### Searching crystals that contain tungsten for a given formation energy

Which of 11 crystals that contain tungsten has a formation energy of -2.271 eV/atom, within 0.090 eV/atom? To answer this, the candidates are calculated one at a time with LDA in the unnamed plane-wave code.

The following table collects known values. It lists the mean nearest-neighbour distance of each candidate, as found in earlier calculations.

\begin{tabular}{lrr}
\hline
candidate & structure & mean nearest-neighbour distance (Å) \\
\hline
HfWCN & Pmn2\_1 & 2.1710 \\
WSiGe2O8 & C2/m & 1.8353 \\
WSiGe2O8 & Cmm2 & 1.8337 \\
CoNi2W2Si4 & P3m1 & 2.3138 \\
NbAl10W & P312 & 2.7339 \\
CrWSi2Ge2 & Amm2 & 2.5491 \\
CoPd2W2Si4 & P3m1 & 2.3710 \\
WMo & CsCl type & 2.7054 \\
NbWCN & Pmn2\_1 & 2.1696 \\
HfWS4 & Pmma & 2.4199 \\
CrAlWN3 & R32 & 2.0361 \\
\hline
\end{tabular}

Among crystals that contain tungsten, the mean nearest-neighbour distance and the formation energy mostly rise together. So a larger mean nearest-neighbour distance points to a higher formation energy. This guides the next choice. First, NbWCN is calculated. The result is -0.801 eV/atom. The result is too high. The next candidate is WSiGe2O8 (Cmm2), with a smaller mean nearest-neighbour distance of 1.8337 Å. It gives -2.227 eV/atom. That matches the target. No further crystal needs to be checked.